The search concerns Ba2HfTiO6 (Fm-3m): which pressure gives a band gap of 2.51 eV, within 0.01 eV? It is carried out with LDA in Quantum ESPRESSO. Relaxation of the structures was done earlier, with PBE, a different method. No settings other than 0, 3, 6 and 12 GPa are available for runs.

First, 0 GPa is tried, giving 2.34 eV. An extreme setting was used first and produced a result below the target. Only one side of the range is left to search. 3 GPa gave 2.38 eV.

A straight line through the two latest results meets the target at about 12.7 GPa. The setting 12 GPa is taken as nearest and gives 2.51 eV. This result lies within the tolerance, so no further runs are needed. Total: three runs.